## HfNb4C2N3 (R3m): volume per atom against biaxial strain in the (0001) plane

Aim: find the biaxial strain in the (0001) plane at which HfNb4C2N3 (R3m) has a volume per atom of 11.44 Å³, within 0.02 Å³. Method: PET-OMat-S, run in UPET 0.3.1. Calculations are limited to -1.6, -0.8, 0, +0.8 and +1.6 %.

First run at 0 %: the result is 11.41 Å³.

+0.8 % is tried next because the value so far is too low and stretching a crystal usually gives it more volume. The result is 11.49 Å³.

Closest result: 0 %, at 11.41 Å³. It is still outside the tolerance. The target of 11.44 Å³ falls between the results for the neighbouring settings 0 % and +0.8 %, and a straight line between them reaches it at about +0.30 %. No setting fits.